### Search among point defects in crystals that contain tantalum for a chosen substitution energy

Which of 10 point defects in crystals that contain tantalum has a substitution energy of 5.1 eV, within 0.2 eV? The substitution energy is calculated for one candidate at a time with SevenNet-l3i5 in SevenNet.

Below is the distance to the site's neighbours for every candidate. These values were calculated earlier.

```
candidate   crystal structure                      defect  mean distance to neighbours (Å)
TaNbCo4                 F-43m  Fe-doped, cell of 24 atoms                            2.374
Ta2Nb2C3                  R3m   V-doped, cell of 28 atoms                            2.056
TaNbN2                   Imm2  Ti-doped, cell of 36 atoms                            2.226
Ba2LaTaO6                 R-3   N-doped, cell of 30 atoms                            1.979
TaAlPb2O6              P4/mmm   N-doped, cell of 30 atoms                            1.985
KLaTa2O6               P4/mmm   F-doped, cell of 30 atoms                            2.142
Ta2O5                    Cmmm   H-doped, cell of 28 atoms                            2.015
ScTaN2               P6_3/mmc  Sb-doped, cell of 32 atoms                            2.322
ScTaB4                   Pmmm  Ti-doped, cell of 24 atoms                            2.439
Ta3Nb3B4C2              P-3m1   P-doped, cell of 36 atoms                            2.473
```

Earlier results for point defects in crystals that contain tantalum show that a larger distance to the site's neighbours mostly goes with a lower substitution energy. This guides the choice of candidates.

1. First candidate: F-doped KLaTa2O6, with a substitution energy of 1.1 eV.
2. Too low. N-doped TaAlPb2O6 is chosen next for its smaller distance to the site's neighbours of 1.985 Å. The result is 4.5 eV.
3. Below the target. The search turns to N-doped Ba2LaTaO6, whose distance to the site's neighbours is 1.979 Å, a smaller value. Its result is 5.0 eV.

The search ends with this crystal, after three runs. Its result is within the tolerance.